AlInO3 (R3c): adjusting biaxial strain in the (0001) plane to reach a prescribed mean nearest-neighbour distance

This search seeks the biaxial strain in the (0001) plane for which AlInO3 (R3c) has a mean nearest-neighbour distance of 1.946 Å, with a tolerance of 0.001 Å. Each run is a PBEsol calculation performed in GPAW 26.7.0. Within this study, a crystal can be evaluated at 0, +0.75, +1.5 and +2.25 % only.

The initial setting is 0 %. This gives 1.938 Å. The result up to this point is too low. Given that stretching a crystal usually moves its atoms apart, the setting +1.5 % is examined next. It gives 1.955 Å.

A straight line through the last two results reaches the target at about +0.71 %. The nearest available setting, +0.75 %, gives 1.946 Å. This is within the tolerance around the target, and no further runs are needed. The search required three runs in total.